**Locating a chosen volume per atom among crystals of space group Immm**

Which of 9 crystals of space group Immm reaches a volume per atom of 14.88 Å³, within 0.30 Å³? We answer by computing candidates in turn with PBE in the unnamed plane-wave code.

We list the candidates together with their known mean atomic masses.

| candidate | mean atomic mass (u) |
|---|---|
| NbPS | 52 |
| NiIr2Si6 | 68 |
| Cr2MoN3 | 40 |
| YSc2In2N5 | 48 |
| ZrCr2N3 | 40 |
| SiGeSn2O8 | 39 |
| Mn2Ni5 | 58 |
| MgPb2TeSe2 | 121 |
| Ni4IrSi10 | 47 |

In earlier results for crystals of space group Immm, a higher mean atomic mass usually accompanies a larger volume per atom. Candidates are chosen with this in mind.

MgPb2TeSe2 is calculated first. The result is 28.72 Å³. The result is too high. We therefore pick a crystal with a lower mean atomic mass: Mn2Ni5, at 58 u. It gives 11.66 Å³. A straight line through the last two results puts the target at a mean atomic mass of about 70 u. Among the remaining candidates, NiIr2Si6 comes nearest, at 68 u. It gives 14.85 Å³. With this result inside the tolerance, the search identifies this crystal and stops.